Which thickness of a film with (100) faces brings SiGeN2O (P2_1) to the target band gap?

At which thickness of a film with (100) faces does the band gap of SiGeN2O (P2_1) come to 2.95 eV, within 0.02 eV? We answer this with PBEsol calculations in VASP 6.6.1. The settings we can compute are limited to 4.8, 9.6, 14.4 and 19.2 Å.

To begin with, we calculate at 14.4 Å and get 2.91 eV.

Too low so far. Since one run gives no direction, we add a run at 9.6 Å and get 2.79 eV.

Since the last step made things worse, the next run is on the other side, at 19.2 Å, and it gives 2.95 eV.

That is inside the tolerance for a target of 2.95 eV, so we stop after three runs.